Screening crystals that contain oxygen by refractive index at 589 nm with excitons

Among 13 crystals that contain oxygen, we seek one with a refractive index at 589 nm with excitons of 1.80 within 0.02. The calculations use G0W0+BSE as implemented in VASP, one candidate at a time. All structures had been relaxed with r2SCAN before these calculations. We list the candidates together with their known mean atomic masses.

| candidate | structure | mean atomic mass (u) |
|---|---|---|
| Ba2ScTaO6 | Fm-3m | 60 |
| Ba2HfTiO6 | P4mm | 60 |
| HfSiO4 | F-43m | 45 |
| MgGa2O4 | spinel | 33 |
| BaWO4 | I4_1/a | 64 |
| MgAl2O4 | spinel | 20 |
| Ba2ZrGeO6 | Fm-3m | 53 |
| Ca2ZnO3 | P-3m1 | 32 |
| LiTaO3 | R3c | 47 |
| Si3SnO8 | Cmmm | 28 |
| TiGeO4 | F-43m | 31 |
| HfSn3O8 | I-42m | 55 |
| Ta3NbO10 | P1 | 57 |

In earlier results for crystals that contain oxygen, a higher mean atomic mass usually accompanies a higher refractive index at 589 nm with excitons. Candidates are chosen with this in mind. We start with Ba2ScTaO6, which gives 2.19. The result is too high. We therefore pick a crystal with a lower mean atomic mass: MgGa2O4, at 33 u. It gives 1.90. This exceeds the target. The next candidate has a lower mean atomic mass. We choose Si3SnO8, with 28 u, which yields 1.80. The search is complete after three runs, as this crystal meets the target within the tolerance.